Calculations with MACE-MPA-0 in MACE 0.3.16 were used to find, among 11 crystals that contain silicon, one whose maximum zone-centre phonon frequency without LO shift is 1091.1 cm⁻¹, within 20.0 cm⁻¹. One candidate was calculated at a time.

Known values of the mean atomic mass for all candidates are listed below.

| candidate | structure | mean atomic mass (u) |
|---|---|---|
| HfWSi4 | Cmmm | 79.11 |
| VCo4Si10 | I4/mmm | 37.83 |
| SiGeSn4O8 | P3m1 | 50.25 |
| Zr2SiPb | Pmn2_1 | 104.43 |
| SiGe5N8 | I-4 | 35.95 |
| Ni2Pt2SiGe | P-6m2 | 101.38 |
| Co3PtSi4 | R3 | 60.53 |
| CoPt3Si8 | Cmmm | 72.40 |
| VCr3Si4 | R3 | 39.91 |
| Si3GeSn2 | F222 | 65.72 |
| Si3Ge2O10 | Imm2 | 25.97 |

For crystals that contain silicon, a higher mean atomic mass has been found in earlier results to go mostly with a lower maximum zone-centre phonon frequency without LO shift. The choice was guided by this.

The search was started with HfWSi4, which gave 353.1 cm⁻¹.

To bring the result up, Si3Ge2O10 was taken next, as its mean atomic mass of 25.97 u is lower. It gave 1083.8 cm⁻¹.

The tolerance is met, so this is the crystal that was being looked for.